**Search over the strain along [1-100] under uniaxial stress for a target transverse strain of GaAlP2 (R3m)**

The question addressed here was at which strain along [1-100] under uniaxial stress the transverse strain of GaAlP2 (R3m) would equal 0.77 % to within 0.07 %. It was answered with PBE calculations in VASP. The grid of settings comprised -3, -1.5, +1.5 and +3 % only.

The search began at +3 %, where the value was −0.66 %. The value obtained so far was too low. Since a crystal that is stretched in one direction usually shrinks across it, the next run used +1.5 %, which gave −0.34 %. A straight line through the last two runs reached the target at about −3.7 %. The nearest available setting was −3 %, which gave 0.73 %. This lay close enough to the target of 0.77 %, and the search stopped after three runs.